Setting the volume per atom of Mg7PbTe2Se6 (Amm2) by varying the strain along [001] under uniaxial stress

For Mg7PbTe2Se6 (Amm2), we look for the strain along [001] under uniaxial stress that brings the volume per atom to 29.47 Å³, within 0.01 Å³. The runs are done with PET-MAD-S 1.6 in UPET. Runs can only be done at -2.4, -1.2, 0, +1.2 and +2.4 %. Nothing in between is available.

The first run, at -2.4 %, gives 29.41 Å³. We know that stretching a crystal usually gives it more volume. With the value so far too low, the next setting to try is 0 %. It gives 29.53 Å³. The linear estimate from the last two runs puts the target near -1.2 %. We run at -1.2 %, the closest setting, and obtain 29.47 Å³. The target of 29.47 Å³ is met within the tolerance, and the search finishes after three runs.